The task is to find the biaxial strain in the (100) plane at which the mean nearest-neighbour distance of Ga3AlAs4 (I-42m) reaches 2.470 Å, within 0.001 Å. We answer it with PBEsol calculations in GPAW. Here the available settings are 0, +0.5, +1 and +1.5 %, and results exist for no others.

The search opens with a run at 0 %, which gives 2.461 Å.

The result up to now is too low. It is known that stretching a crystal usually moves its atoms apart, so the setting should be changed in that sense, and we therefore try +1 %, obtaining 2.470 Å.

That is close enough to the target, and the search is complete after two runs.